**Finding the strain along [1-100] under uniaxial stress at which CoPtO2 (R-3m) reaches a target volume per atom**

We look for the strain along [1-100] under uniaxial stress that brings the volume per atom of CoPtO2 (R-3m) to 10.090 Å³ (tolerance 0.006 Å³), using HSE06 in the unnamed code. Runs are possible only at -3, -2, -1 and 0 %.

Starting at 0 %, the calculation returns 10.160 Å³. Because stretching a crystal usually gives it more volume, a value that is too high calls for a step toward −2 %. That run yields 10.092 Å³. With this result inside the tolerance, the search ends. It takes two runs in all.